This search looks for the biaxial strain in the (0001) plane that brings the minimum direct gap of AlGa3O6 (R3) to 2.77 eV. A deviation of up to 0.03 eV is accepted. All runs use AM05 in VASP. The crystal structures were relaxed beforehand with PBE. Calculations could be carried out at -1, 0, +1 and +2 % and at no other settings.

A first calculation at 0 % returns 3.20 eV. The value is too high. A single run cannot show the trend, so we also run at −1 %. That gives 3.32 eV. That step led away from the target. So the next setting is +2 %, in the opposite direction. The result is 2.79 eV. This value meets the target of 2.77 eV within the tolerance. The search is complete.